## Selecting among crystals that contain selenium by minimum direct gap

Which of 12 crystals that contain selenium has a minimum direct gap of 3.98 eV, within 0.10 eV? To answer this, the minimum direct gap is calculated with HSE06@PBE in GPAW 26.7.0 for one candidate after another. All calculations used structures that had been relaxed beforehand with PBE.

The known mean atomic mass of all candidates is listed below.

| candidate | mean atomic mass (u) |
|---|---|
| NaNbSe2 (P6_3/mmc) | 68.5 |
| Mg2Cd3TeSe4 (Cm) | 82.9 |
| MgZn2CdSe4 (P3m1) | 72.9 |
| NaAsSeS (R3m) | 52.2 |
| Na2Li2Se3O (P3m1) | 39.1 |
| CsPt2Se3 (R-3m) | 126.7 |
| MgCd3Se4 (Amm2) | 84.7 |
| Mg3ZnSe2S2 (I4/mmm) | 45.0 |
| ZnHgSeS (P3m1) | 94.3 |
| CdPbSeS (R3m) | 107.7 |
| Li8SeS3 (Pm-3m) | 19.2 |
| Na3CaYSe4 (P-43m) | 57.1 |

The selection is guided by a trend seen in earlier results for crystals that contain selenium: a higher mean atomic mass mostly comes with a smaller minimum direct gap. First, Mg3ZnSe2S2 is calculated, giving 2.02 eV. This is too low, so the next candidate has a lower mean atomic mass: Li8SeS3, whose mean atomic mass is 19.2 u. It gives 3.99 eV. That value is close enough to 3.98 eV, so this crystal is the one sought, found after two runs.